The density across crystals of space group Pmm2 and the search for a target value

Among 15 crystals of space group Pmm2, which one reaches a density of 4.644 g/cm³, within 0.200 g/cm³? We calculate the density with PBE in CP2K, candidate by candidate. The table gives the known mean atomic mass of each candidate:

```
candidate,mean atomic mass (u)
ZrTaC2,74.05
Ti2NbVSi4,43.99
PtIr5W6,188.27
Ge4Te2SeS,82.09
Hf2Ti3W3Si8,79.80
Zr2WMoSi4Ge4,72.09
Si3Ge3PbC,65.17
TaGeSnC,96.08
Zr4Hf3In,126.90
TiV2MoSi8,39.20
CuAg5Sn2,105.04
Cu2AuPdSn4,113.17
Ba2HgGeO5,69.76
Ti2V2Si3Ge,44.31
KLiTa2O6,50.39
```

We know something from earlier results. In crystals of space group Pmm2, the density is mostly higher when the mean atomic mass is higher. The search uses this.

We calculate Si3Ge3PbC first. Its density is 5.338 g/cm³. We are above the target. We pick a crystal with a lower mean atomic mass. That is KLiTa2O6, with 50.39 u, and it gives 6.590 g/cm³. KLiTa2O6 did not behave as the rule of thumb predicts. Its result is further from the target. The mean atomic mass is only part of the picture. We are above the target. We pick a crystal with a lower mean atomic mass. That is TiV2MoSi8, with 39.20 u, and it gives 4.718 g/cm³. The target is met by TiV2MoSi8, at 4.718 g/cm³. This took three runs.